**Screening of crystals of space group I4/m by shear modulus**

The shear modulus was to come to 45.07 GPa, within 4.00 GPa, for one of 11 crystals of space group I4/m. The candidates were calculated singly with PET-OMat-S in UPET. Earlier calculations had already given the mean nearest-neighbour distance of every candidate. These values are listed below.

```json
[
  {"candidate": "Cu4Pd", "mean nearest-neighbour distance (Å)": 2.560},
  {"candidate": "Sc4AlN5", "mean nearest-neighbour distance (Å)": 2.173},
  {"candidate": "Sc4GaN5", "mean nearest-neighbour distance (Å)": 2.223},
  {"candidate": "ThAl4C4", "mean nearest-neighbour distance (Å)": 2.071},
  {"candidate": "Au4W", "mean nearest-neighbour distance (Å)": 2.832},
  {"candidate": "ThIn4C4", "mean nearest-neighbour distance (Å)": 2.304},
  {"candidate": "Ba2CuWSe6", "mean nearest-neighbour distance (Å)": 2.680},
  {"candidate": "Sc4InN5", "mean nearest-neighbour distance (Å)": 2.217},
  {"candidate": "Sr2HfMnO6", "mean nearest-neighbour distance (Å)": 2.091},
  {"candidate": "MnCrFe8Si2B4", "mean nearest-neighbour distance (Å)": 2.112},
  {"candidate": "NbAg4", "mean nearest-neighbour distance (Å)": 2.904}
]
```

Previous results for crystals of space group I4/m indicated that the shear modulus mostly fell as the mean nearest-neighbour distance rose, those with a larger mean nearest-neighbour distance having a lower shear modulus. The search followed this. For Au4W, the first candidate, the shear modulus came out as 17.53 GPa. Since the value fell short of the target, Ba2CuWSe6, with its smaller mean nearest-neighbour distance of 2.680 Å, was taken next, giving 11.90 GPa. Against the rule of thumb, Ba2CuWSe6 took the result further from the target. The mean nearest-neighbour distance was clearly not the only factor, and the search continued. Being too low, the result pointed to a smaller mean nearest-neighbour distance. Cu4Pd (2.560 Å) was calculated next and gave 46.98 GPa. This one fell within the tolerance and was taken as the result of the search for 45.07 GPa.